Target: band gap of AlGaO3 (R-3) equal to 3.861 eV, within 0.030 eV. The biaxial strain in the (10-10) plane needed is found from PBE calculations in VASP. Runs are possible only at the following settings: -2.4, -1.2, 0, +1.2 and +2.4 %.

Run 1, at +1.2 %: 3.534 eV.

Below target. To learn the direction, −1.2 % is tried next: 3.877 eV.

This is within the tolerance, and the search ends.

For exactly 3.861 eV, interpolation between runs gives about −1.09 %.